The aim is to find the pressure that brings the density of states near the Fermi level of PrO2 (fluorite) to 2.494 states/eV per atom, within 0.007 states/eV per atom. We answer this with PBEsol in VASP 6.6.1. The available settings are limited to 0, 4, 8 and 12 GPa.

We start at 0 GPa and obtain 2.598 states/eV per atom. Since the first run starts from the edge of the range and gives too high a value, the search can only move one way. The run with 8 GPa follows and gives 2.497 states/eV per atom. The result meets the target of 2.494 states/eV per atom within the tolerance, so the search stops after two runs.